The biaxial strain in the (001) plane at which the volume per atom of MnSiN2 (Pna2_1) reaches 10.821 Å³, within 0.020 Å³, is determined from PBEsol calculations performed with the unnamed plane-wave code. The search was confined to the discrete settings 0, +1.2, +2.4 and +3.6 %.

The first run, at 0 %, gives 10.379 Å³. The current value was too low. Given that stretching a crystal usually gives it more volume, a run at +2.4 % was carried out, and 10.680 Å³ was found. A linear estimate from the last two runs places the target near +3.5 %, so the closest available setting, +3.6 %, is used next and yields 10.832 Å³. The result falls within the tolerance, and the search was terminated at this point.